Among 12 crystals that contain sulfur, the task is to identify a crystal whose volume per atom equals 21.5 Å³ within 0.3 Å³. Each candidate in turn is calculated with LDA in GPAW. The mean atomic mass of every candidate is already known and is listed in the following table.

```
candidate	structure	mean atomic mass (u)
SnSeS	P2/m	76.58
Mo2Te2SeS	P3m1	93.02
LiIn2AgS4	I-4	59.09
Sn2Pb2SeS3	Fmm2	103.37
LiAl2AgS4	I-4	37.13
Mo2SeS3	P-3m1	61.18
Zn8Cd2TeSe4S5	Pm	67.58
InCuS	Cmme	70.14
BiSbTe2S	R3m	123.60
Ba2TiNbS6	P-3m1	60.78
Be4SeS3	P-43m	26.40
Li2ZnSnS4	I-42m	40.78
```

For crystals that contain sulfur, it is known from earlier results that the mean atomic mass and the volume per atom mostly rise together: those with a higher mean atomic mass tend to have a larger volume per atom. This served as a guide in choosing.

The search begins with Be4SeS3, for which the calculation gives 14.5 Å³. As this is below the target, the next candidate is SnSeS, whose mean atomic mass of 76.58 u is higher. Its calculation yields 23.1 Å³. A straight line through the last two results puts the target at a mean atomic mass of about 67.24 u. Of the remaining candidates, Zn8Cd2TeSe4S5 comes nearest, with 67.58 u, and it gives 21.4 Å³. With this result the search is complete: this crystal is the one that was looked for, and it took three runs to find it.